### Progress on matching a set ionisation energy among films with (010) faces

Our aim was to identify, among 11 films with (010) faces, a crystal with an ionisation energy of 6.84 eV to within 0.10 eV. Each candidate's ionisation energy was calculated in turn with SCAN in VASP. We took the crystal structures as relaxed earlier with PBE.

The band gap of each candidate is known from earlier calculations and is listed in the table below.

```
candidate,crystal structure,film,band gap (eV)
Al2InAs3(010),Imm2,18.7 Å,1.07
Zn2Cd3TeSe4(010),Cm,8.6 Å,1.79
SiO2(010),–,"9 Å, O at the surface",2.09
Si2N2O(010),Cmc2_1,11.1 Å,3.47
La2YSc3In3N9(010),–,"7 Å, La at the surface",1.56
NbVO5(010),Cm,5.6 Å,2.37
TiSiO4(010),Cmmm,15.9 Å,1.25
YSc3Al2In3N9(010),–,"7 Å, Al at the surface",1.05
Sc3InN4(010),P2_1/m,6.5 Å,1.11
SiGe2C3(010),Cm,9.6 Å,0.20
TiSnO4(010),Cmmm,10.1 Å,1.93
```

Since earlier work on films with (010) faces found that a larger band gap usually accompanies a higher ionisation energy, the candidates were chosen with this in mind.

1. The first candidate was La2YSc3In3N9(010), whose ionisation energy came out as 3.45 eV.
2. This is too low, so we turned next to a crystal with a larger band gap, namely Si2N2O(010), whose band gap is 3.47 eV. It gave 6.88 eV.

This is the crystal that was sought, so the search ended here after two runs.